**Picking a crystal from films that contain tin to match a set surface energy**

Problem: which of 15 films that contain tin has a surface energy of 0.713 J/m², within 0.040 J/m²? I calculate the surface energy with LDA in the unnamed code, one candidate at a time.

The table below shows the mean nearest-neighbour distance for every candidate, taken from earlier calculations.

| candidate | crystal structure | film | mean nearest-neighbour distance (Å) |
|---|---|---|---|
| Cu2SnS3(010) | Cc | 11.3 Å | 2.251 |
| SiSn2C(11-20) | R3m | 7.7 Å | 2.098 |
| BaGe2Sn(001) | Cmcm | 7.8 Å | 2.837 |
| SnSiO4(010) | Cmmm | 6.4 Å | 1.831 |
| MoSn2(0001) | P6_222 | 9.8 Å | 2.739 |
| Cu2AgSn(010) | P2_1/m | 6.5 Å | 2.603 |
| MgSnN2(11-20) | R3m | 8.4 Å | 1.997 |
| MgSnTeS(11-20) | R3m | 6.1 Å | 2.609 |
| Si3GeSnC3(11-20) | P3m1 | 5.0 Å | 1.911 |
| La3Sn7(100) | Cmmm | 9.1 Å | 3.102 |
| CdSnTe2(11-20) | R-3m | 4.3 Å | 2.788 |
| Sr2HfSnO6(100) | I4/m | 5.6 Å | 2.061 |
| Si3Ge3Sn2C2(11-20) | R3m | 7.4 Å | 2.123 |
| NiAuSn8(010) | C222 | 17.1 Å | 2.666 |
| Ni3Sn2Sb2(001) | C2/m | 10.1 Å | 2.498 |

Earlier results for films that contain tin show that those with a larger mean nearest-neighbour distance mostly have a lower surface energy. I use this to choose the next candidate.

My first choice is Cu2AgSn(010), which gives 1.068 J/m². The value is too high, so the next candidate is BaGe2Sn(001), with a larger mean nearest-neighbour distance of 2.837 Å. It yields 0.689 J/m². This is the crystal I was looking for, found after two runs.